Question: which of 8 crystals of three elements has a Fermi velocity of 8.32 ×10⁵ m/s, within 0.20 ×10⁵ m/s? The Fermi velocity is calculated for one candidate at a time with optB88-vdW in VASP. Structures used here had been relaxed beforehand with PBEsol. Listed below is the mean atomic mass of each candidate, known in advance.

```
candidate	structure	mean atomic mass (u)
Al2BiP	R-3m	73.48
ZrHfN2	P4/mmm	74.43
Zn2NiPt	Pmmm	96.13
AlWAs	I4mm	95.25
ScVMo2	P2/m	71.95
MnNi2Ge	Heusler	61.24
TiMoN2	P-6m2	42.96
TaNbSi2	Immm	82.51
```

As earlier results for crystals of three elements show, a higher mean atomic mass usually means a higher Fermi velocity. Candidates are chosen with this in mind.

The first candidate is ScVMo2, and its Fermi velocity comes out as 3.80 ×10⁵ m/s.

Next, AlWAs, picked for its higher mean atomic mass of 95.25 u because the last value was too low. It returns 4.19 ×10⁵ m/s.

The value is below target. A higher mean atomic mass should help, so Zn2NiPt (mean atomic mass 96.13 u) was run next and gives 8.24 ×10⁵ m/s.

That matches the target of 8.32 ×10⁵ m/s, and the search ends after three runs.